## Finding a prescribed minimum direct gap within crystals of four elements

Which of 10 crystals of four elements has a minimum direct gap of 2.17 eV, to within 0.20 eV? To answer this, the minimum direct gap is calculated for one candidate at a time, with B3LYP in the unnamed code. Before these calculations, the structures were relaxed with PBEsol. The candidates, with their known mean atomic mass, are listed in the following table.

| candidate | structure | mean atomic mass (u) |
|---|---|---|
| AlGaInSb3 | Imm2 | 96.13 |
| La2ScInO6 | P2_1/c | 53.36 |
| CdPb3Te2Se2 | R3m | 143.39 |
| Sr2HfGeO6 | Fm-3m | 52.24 |
| YSc2AlN4 | Cm | 32.73 |
| Cd3HgTe3S | Pmm2 | 119.08 |
| BaSrTi2O6 | Fm-3m | 41.67 |
| Mg3HgTe3S | Pmm2 | 86.05 |
| ZrAl2PbO6 | R32 | 44.84 |
| Zn2Cd2SeS3 | P3m1 | 66.34 |

Since earlier results for crystals of four elements show the minimum direct gap mostly to be smaller when the mean atomic mass is higher, the candidates are chosen with this in mind. The search begins with Cd3HgTe3S, for which the calculation gives 1.19 eV. Since the value falls short of the target, the next candidate should have a lower mean atomic mass. This is AlGaInSb3, at 96.13 u, which yields 1.18 eV. Contrary to the rule of thumb, AlGaInSb3 takes us further from the target. Clearly mean atomic mass is not the only factor, and we continue. As the result lies below the target, the next choice is Mg3HgTe3S, with a lower mean atomic mass of 86.05 u. It gives 2.32 eV. Since this agrees with 2.17 eV, the crystal sought has been found, after three runs.